Which of 14 crystals that contain indium has a band gap of 2.54 eV, within 0.10 eV? We calculated the band gap with AM05 in SIESTA 5.4.2, one candidate at a time. The structures entering these calculations had been optimized with PBE.

The mean atomic mass of each candidate is already known and is listed below.

| candidate | structure | mean atomic mass (u) |
|---|---|---|
| NbInSn2O6 | Amm2 | 54 |
| Al2In3P5 | R3m | 55 |
| InMo6As | Pm-3 | 96 |
| LiInBr2 | P4/mmm | 70 |
| La4InSnPb4 | P4/m | 162 |
| In2CoAu6Pd | P3m1 | 158 |
| In4Ni6AuPd | Pmm2 | 93 |
| InPd5As | P4/mmm | 103 |
| YSc2InN4 | Pmm2 | 44 |
| NbInPb2O6 | Amm2 | 72 |
| MgIn5 | P-62m | 100 |
| Sr2NbInO6 | Amm2 | 48 |
| Al2GaInO6 | R32 | 33 |
| ScInN2 | P4/nmm | 47 |

Earlier results establish a tendency within crystals that contain indium: those with a higher mean atomic mass mostly have a smaller band gap. The candidates were chosen with this in mind.

1. We began with InMo6As, for which the band gap is 0.00 eV.
2. As the result falls short of the target, we turned to a crystal with a lower mean atomic mass, namely Al2GaInO6 (33 u), which yields 2.64 eV.

As this value matches the target within the tolerance, the search ends with this crystal, after two runs in total.